This search looked for a band gap of 1.100 eV, within 0.200 eV, among 11 crystals that contain oxygen. The band gap was computed candidate by candidate with PBEsol in the unnamed code. Earlier calculations had already given the formation energy for every candidate. These values are shown in the table.

| candidate | formation energy (eV/atom) |
|---|---|
| LuScB2O6 (R-3) | -3.104 |
| Zr2TiSnO8 (Pmma) | -2.907 |
| Mg2Al3GaO8 (Cm) | -2.779 |
| Y2CuO4 (I4/mmm) | -2.765 |
| ScNbO4 (I4_1/a) | -3.128 |
| Y2ScAlO6 (C2/m) | -3.473 |
| Nd2NiO4 (I4/mmm) | -2.692 |
| Na2BiSbO4 (C2) | -1.460 |
| ScAlGa2O6 (C2/m) | -2.486 |
| Li3AlGa2O6 (Cm) | -2.087 |
| Ca2Hf2S3O3 (Fmm2) | -2.558 |

The choice of candidates followed a trend seen in earlier results for crystals that contain oxygen: where the formation energy was higher, the band gap was mostly smaller.

First, ScNbO4 was calculated. Its band gap came out as 3.360 eV. Too high. A higher formation energy was sought, and ScAlGa2O6, at -2.486 eV/atom, gave 1.810 eV. A straight line through the two latest results set the target near a formation energy of -2.192 eV/atom, so Li3AlGa2O6, at -2.087 eV/atom, was calculated next. It gave 1.169 eV. With this result inside the tolerance, the crystal was identified and no further candidates were examined. The search used three runs.